## Selecting from crystals with the rock-salt structure that contain antimony by volume per atom

This example searches 13 crystals with the rock-salt structure that contain antimony for a volume per atom of 22.98 Å³, within 0.30 Å³. Using UPET with PET-OMAD-S, we calculate the candidates one by one. The mean atomic mass is already known for every candidate and is listed in the table below.

\begin{tabular}{lr}
\hline
candidate & mean atomic mass (u) \\
\hline
SnSb & 120 \\
AlSb & 74 \\
BiSb & 165 \\
CdSb & 117 \\
ScSb & 83 \\
GaSb & 96 \\
TiSb & 85 \\
GeSb & 97 \\
InSb & 118 \\
YSb & 105 \\
SbTe & 125 \\
ZrSb & 106 \\
LaSb & 130 \\
\hline
\end{tabular}

The choice is guided by earlier results for crystals with the rock-salt structure that contain antimony. In these, a higher mean atomic mass mostly comes with a larger volume per atom. The search starts with ZrSb, which gives 24.07 Å³. This is too high, so a crystal with a lower mean atomic mass comes next: GaSb, with 96 u. It gives 23.13 Å³. That is close enough to 22.98 Å³, and the search ends with this crystal.